### Matching a target Young's modulus within a set of crystals that contain tungsten

Target: a Young's modulus of 109.69 GPa, within 2.00 GPa, among 11 crystals that contain tungsten. Candidates are calculated one at a time with PBE+D3(BJ) in the unnamed code. The volume per atom of each candidate is known from earlier calculations:

\begin{tabular}{lrr}
\hline
candidate & structure & volume per atom (Å³) \\
\hline
NbW2MoS8 & Pmm2 & 17.6 \\
WMoS4 & P-6m2 & 17.4 \\
ReWTeS3 & P3m1 & 18.6 \\
NbWSeS3 & P3m1 & 18.6 \\
PtW3Se6S2 & P3m1 & 19.4 \\
W2TeSe3 & P-3m1 & 20.9 \\
WTeSe & P-6m2 & 22.0 \\
Cu2WP2Cl2 & Fmm2 & 21.3 \\
W2Mo2TeSe7 & P3m1 & 20.3 \\
ZrWTe2S2 & P-6m2 & 22.7 \\
WMoSe3S & Pmn2\_1 & 19.2 \\
\hline
\end{tabular}

For crystals that contain tungsten, earlier results indicate that Young's moduli mostly fall as volumes per atom rise. Candidates are chosen accordingly.

Starting with ReWTeS3, the calculation gives 101.67 GPa. That is too low. Next comes a crystal with a smaller volume per atom: NbW2MoS8, at 17.6 Å³. It gives 104.53 GPa. The value is too low. WMoS4, with a smaller volume per atom of 17.4 Å³, comes next and gives 113.04 GPa. No remaining candidate has a volume per atom between 17.4 Å³ and 17.6 Å³, the range implied by the results so far and by the search rule. The search therefore ends without a match. Closest value: 113.04 GPa, for WMoS4.